Finding a target minimum direct gap among crystals of 5 elements

HSE06@PBE calculations in GPAW 26.7.0 are used to find, among 9 crystals of 5 elements, one with a minimum direct gap of 1.3 eV. A result within 0.2 eV counts as a match. Candidates are calculated one by one. PBEsol was used for the preceding structure relaxation. The mean atomic mass is available for all candidates before the search. The list follows.

<table>
<tr><th>candidate</th><th>mean atomic mass (u)</th></tr>
<tr><td>BaSrZrPbO6 (F-43m)</td><td>62</td></tr>
<tr><td>BaMgZrHfO6 (Pmmm)</td><td>53</td></tr>
<tr><td>KY3TeSeS3 (P-6)</td><td>68</td></tr>
<tr><td>Al3In3SbAs3P2 (P31m)</td><td>69</td></tr>
<tr><td>SrCaHfSnO6 (F-43m)</td><td>52</td></tr>
<tr><td>Mg4HfSi2SnN8 (P1)</td><td>35</td></tr>
<tr><td>Cs2Zr2Au2PN3 (Fmm2)</td><td>92</td></tr>
<tr><td>BaSrZrHfO6 (F-43m)</td><td>59</td></tr>
<tr><td>LiNbAlBiO6 (Pm)</td><td>43</td></tr>
</table>

For crystals of 5 elements, the minimum direct gap mostly falls as the mean atomic mass rises. Earlier results show this. The choice of the next candidate follows it.

The search starts with LiNbAlBiO6. The result is 4.8 eV.

Above the target. The search turns to Al3In3SbAs3P2, whose mean atomic mass is 69 u, a higher value. Its result is 1.5 eV.

This crystal is the match. The search took two runs.